At which thickness of a film with (110) faces does the density of states near the Fermi level of NbMo (CsCl type) hit 0.790 states/eV per atom, within 0.002 states/eV per atom? We find out by running r2SCAN calculations in VASP. We can run the calculations at 6.8, 9, 11.3 and 13.6 Å and at no other settings.

First up is 11.3 Å, giving 0.794 states/eV per atom. Too high so far. One run is not enough to know which way to go, so a second one at 9 Å follows, giving 0.825 states/eV per atom. That was the wrong direction, so the following run is at 13.6 Å instead. It gives 0.789 states/eV per atom. The search ends here, since this is within the tolerance. Total: three runs.